The task is to find, among 13 crystals of space group C222, a crystal whose transverse speed of sound is 1.957 km/s, to within 0.080 km/s. Each candidate is calculated in turn with SevenNet-l3i5 in SevenNet. The table below lists the volume per atom of each candidate, taken from earlier calculations.

```json
[
  {"candidate": "NiAuSn8", "volume per atom (Å³)": 24.8},
  {"candidate": "TiCr2Ge6", "volume per atom (Å³)": 14.8},
  {"candidate": "Zr2CoNi3Si4", "volume per atom (Å³)": 13.8},
  {"candidate": "AlIn5Sb2As4", "volume per atom (Å³)": 30.7},
  {"candidate": "GaInSb2", "volume per atom (Å³)": 26.2},
  {"candidate": "Al5InSb2As4", "volume per atom (Å³)": 26.9},
  {"candidate": "Hf2CoNi3Si4", "volume per atom (Å³)": 13.6},
  {"candidate": "Hf2SiGeO8", "volume per atom (Å³)": 12.0},
  {"candidate": "CoNiSn8", "volume per atom (Å³)": 23.0},
  {"candidate": "CoCuSn8", "volume per atom (Å³)": 23.7},
  {"candidate": "Hf2TiO6", "volume per atom (Å³)": 23.3},
  {"candidate": "NiPdSn8", "volume per atom (Å³)": 24.0},
  {"candidate": "ZrHfGe2O8", "volume per atom (Å³)": 12.8}
]
```

Earlier results for crystals of space group C222 show that those with a larger volume per atom mostly have a lower transverse speed of sound, and this guides the choice of candidates.

For the first candidate, ZrHfGe2O8, the transverse speed of sound is 2.998 km/s.

This is above the target. A larger volume per atom should help. Hf2TiO6 has a volume per atom of 23.3 Å³, and its result is 1.949 km/s.

That is close enough to 1.957 km/s, and the search ends with this crystal.